Sought: a crystal, out of 15 crystals of four elements, whose density is within 0.30 g/cm³ of 10.25 g/cm³. Method: PET-OMat-S. Program: UPET. One candidate per run. Known mean atomic mass of the candidates:

| candidate | mean atomic mass (u) |
|---|---|
| TaNb3Bi2As2 (Pmm2) | 128.4 |
| Zn2Ge2Sb3P (C2) | 84.0 |
| GaGeBiS4 (I-4m2) | 68.5 |
| Y2MgSiS6 (P-6m2) | 42.3 |
| FeCoNi9Pt (P3m1) | 69.8 |
| Ta2NbCrP4 (Pmm2) | 78.8 |
| CoPd5Si2Ge (Amm2) | 80.0 |
| MgCu2WO6 (R3) | 43.1 |
| Ta7NbC2N2 (Pm) | 117.6 |
| CoPtRuSi6 (Imm2) | 58.2 |
| Sr2MnTeO6 (I4/m) | 45.4 |
| Cs2Cu2IBr5 (Fmm2) | 91.9 |
| Co2NiSiGe (P-6m2) | 55.5 |
| Mn2CoNiGe2 (P-6m2) | 62.1 |
| Li2Cr3SO8 (R-3m) | 23.6 |

The selection uses a trend seen in earlier results for crystals of four elements: a higher mean atomic mass mostly comes with a higher density.

Starting with Li2Cr3SO8 gives 3.77 g/cm³.

The result is too low. Zn2Ge2Sb3P, with a higher mean atomic mass of 84.0 u, follows and gives 5.16 g/cm³.

This is too low, so a crystal with a higher mean atomic mass is next: TaNb3Bi2As2, with a mean atomic mass of 128.4 u. It gives 10.33 g/cm³.

TaNb3Bi2As2 gives 10.33 g/cm³ and so meets the target.